# Identifying a crystal with the required shear modulus among crystals that contain niobium

The aim is to identify which of 12 crystals that contain niobium has a shear modulus of 148.6 GPa, within 3.0 GPa. The shear modulus is calculated for one candidate at a time, using PET-OMat-S in UPET.

The formation energy of each candidate is known from earlier calculations and is listed below.

```
candidate	formation energy (eV/atom)
Hf3Nb3CN5 (P3m1)	-1.2981
Ta4Nb2CN5 (Pm)	-1.0164
NbAl2Ru (I-4m2)	-0.3499
Ti3NbN4 (Pm-3m)	-1.5547
Ta2Nb2C3N (P3m1)	-0.6621
ZrHf3Nb2N6 (P3m1)	-1.5267
HfTiNb2Ge8 (C222)	-0.3931
NbMo3 (P4/mmm)	-0.0672
Ti2NbVCr2N6 (P-3m1)	-1.0626
Zr2Hf2Nb2C3N3 (Pm)	-1.2679
NbW3 (Cmmm)	-0.0361
Ta2NbN3 (Pmm2)	-1.1426
```

In earlier results for crystals that contain niobium, those with a higher formation energy have mostly shown a lower shear modulus. The search makes use of this relation when selecting candidates.

The first calculation is carried out for HfTiNb2Ge8 and yields a shear modulus of 82.8 GPa. As the result is too low, a candidate with a lower formation energy is taken next. For Hf3Nb3CN5 (−1.2981 eV/atom), the calculation gives 133.0 GPa. This is too low, so a crystal with a lower formation energy is chosen next: ZrHf3Nb2N6, with a formation energy of −1.5267 eV/atom. It gives 124.8 GPa. For ZrHf3Nb2N6, the value departs from the target rather than approaching it. This indicates that other factors besides the formation energy play a role. The search goes on. Being below the target, this result points to a crystal with a lower formation energy. Ti3NbN4, whose formation energy is −1.5547 eV/atom, gives 146.9 GPa. The value agrees with the target of 148.6 GPa within the tolerance, so this crystal is the one being looked for.